Biaxial strain in the (11-20) plane needed for a given minimum direct gap in KNbO3 (R3m)

KNbO3 (R3m): the biaxial strain in the (11-20) plane that gives a minimum direct gap of 2.723 eV within 0.020 eV is sought. Each run uses AM05 in SIESTA. Runs are possible only at -2, -1, 0, +1 and +2 %.

The first calculation, at 0 %, returns 2.930 eV. The value is above target. To find the direction, a second run at +2 % gives 2.943 eV.

Direction reversed. Run at -1 % returns 2.723 eV. This result is close enough to 2.723 eV, and the search ends.